Finding the biaxial strain in its plane that gives BN (single layer) a chosen minimum direct gap

For BN (single layer), we look for the biaxial strain in its plane at which the minimum direct gap equals 4.052 eV within 0.010 eV. Each run uses GFN1-xTB in tblite 0.8.0. The calculations cover only the settings 0, +0.75, +1.5 and +2.25 %.

The search opens with a run at +1.5 %. It yields 4.087 eV. This value is too high, and one run does not tell us which way to go, so we add a second run at 0 %. It gives 4.208 eV. A straight line through the two latest runs meets the target near +1.93 %. The closest setting on offer is +2.25 %. It returns 4.028 eV. The settings +1.5 % and +2.25 % are neighbours, and the target 4.052 eV lies between their results, yet neither result falls within the tolerance. The closer of the two is +2.25 %, with 4.028 eV. A straight line between the two results reaches the target at about +1.94 %.